At which pressure does BAs (zinc blende) attain a width of the top valence band of 5.72 eV, to within 0.05 eV? This was determined from LDA calculations performed with the unnamed code. Calculations are available only at the following settings: -2, -1, 0, 0.9, 2.1, 4.5, 9, 15, 22.5 and 30 GPa.

An initial calculation at 0 GPa yields 5.37 eV. This is too low, and since the direction of change is not yet known, a second run was made at −1 GPa. It gives 5.33 eV. A linear estimate from the last two results places the target near 8.75 GPa. At the closest available setting, 9 GPa, we obtain 5.70 eV. The result is within the tolerance, so no further runs were required.